Searching crystals that contain lanthanum for a given minimum direct gap

Question: which of 9 crystals that contain lanthanum has a minimum direct gap of 3.823 eV, within 0.050 eV? Minimum direct gap was calculated one candidate at a time with PBEsol+U in SIESTA. All calculations use structures relaxed previously with PBEsol.

The table lists the candidates and their mean atomic mass, which is known in advance.

| candidate | structure | mean atomic mass (u) |
|---|---|---|
| KLaTi2O6 | Pmm2 | 37.0 |
| La2WO6 | I-42m | 62.0 |
| NaLiLa2Ti4O12 | P1 | 34.6 |
| NaLiLa2Hf4O12 | P1 | 60.7 |
| LaYAl2O6 | I-42m | 37.8 |
| LaNbO4 | Pmc2_1 | 49.3 |
| La2CrO6 | I-42m | 47.3 |
| La2MoO6 | I-42m | 52.2 |
| NaLiLa2Sn4O12 | Pm | 48.7 |

The choice is guided by earlier results for crystals that contain lanthanum, where a higher mean atomic mass mostly came with a larger minimum direct gap. The calculated minimum direct gap of NaLiLa2Ti4O12, the first candidate, is 2.587 eV. That is below target. Next is LaNbO4, with a higher mean atomic mass of 49.3 u. Result: 2.864 eV. Below target, so the next candidate has a higher mean atomic mass: La2WO6 at 62.0 u. It gives 4.193 eV. Linear estimate from the last two points: mean atomic mass about 58.5 u. Nearest candidate left: NaLiLa2Hf4O12 at 60.7 u. Result: 3.792 eV. This crystal meets the target within the tolerance. Total: four runs.